The mean nearest-neighbour distance of MnNiO3 (R-3) depends on the biaxial strain in the (0001) plane. We look for the biaxial strain in the (0001) plane that gives 1.8979 Å, within 0.0010 Å. For this we run PBEsol calculations in GPAW. Only a fixed set of settings is available. These are -0.8, 0, +0.8 and +1.6 %.

The first setting tried is 0 %. It yields 1.8822 Å. The last result was too low. The next step follows from the fact that stretching a crystal usually moves its atoms apart. We therefore try +0.8 %. The run gives 1.8894 Å. A straight line through the last two runs reaches the target at about +1.74 %. The nearest available setting is +1.6 %. It gives 1.8973 Å. The value lies within the tolerance. We stop after three runs.

Every run from this section appears in the following table. The rows follow the order of the runs.

```
strain (%)  mean nearest-neighbour distance (Å)
0                                        1.8822
0.8                                      1.8894
1.6                                      1.8973
```